At which biaxial strain in the (11-20) plane does the mean nearest-neighbour distance of YScIn2N4 (P3m1) come to 2.1572 Å, within 0.0020 Å? This is found out here by a series of calculations with MACE-MPA-0+D3(BJ), carried out in MACE 0.3.16. The choice of settings is limited, since a run can be set up only at -3, -1.5, 0, +1.5 and +3 %.

First, the calculation is run at 0 %, giving 2.1516 Å.

So far the result is too low. It is known that stretching a crystal usually moves its atoms apart. Accordingly, +1.5 % is tried next, and 2.1577 Å is obtained.

The target is therefore met within the tolerance, and the search ends here after two runs.